Screening crystals of space group P3m1 for a target Debye temperature

Among 12 crystals of space group P3m1, one with a Debye temperature of 139.39 K within 20.00 K is sought. MACE-MPA-0 calculations in MACE 0.3.16, one candidate at a time. The mean nearest-neighbour distance of the candidates, from earlier calculations:

```
candidate  mean nearest-neighbour distance (Å)
HfWCN                                    2.198
ZnHgTeSe                                 2.659
CoNiCu3Pt                                2.528
Si5GeSnC5                                1.958
In6AsP2N3                                2.313
CoNi2Ru                                  2.495
Mg3Cd5O8                                 2.090
PtSnPbC                                  2.367
AuPdSnBi                                 2.793
AlIn2P3                                  2.478
MgGeAsN                                  2.071
TiVMo2N4                                 2.130
```

For crystals of space group P3m1, earlier results link a larger mean nearest-neighbour distance mostly to a lower Debye temperature. The choice of candidates follows this.

For AlIn2P3, the first candidate, Debye temperature is 332.76 K.

The result is too high, which points to a larger mean nearest-neighbour distance. The next candidate is therefore ZnHgTeSe, with a mean nearest-neighbour distance of 2.659 Å, and it gives 161.99 K.

The value is above the target, so the next candidate has a larger mean nearest-neighbour distance. This is AuPdSnBi (2.793 Å), which gives 150.50 K.

Close enough to 139.39 K, so this is the crystal sought.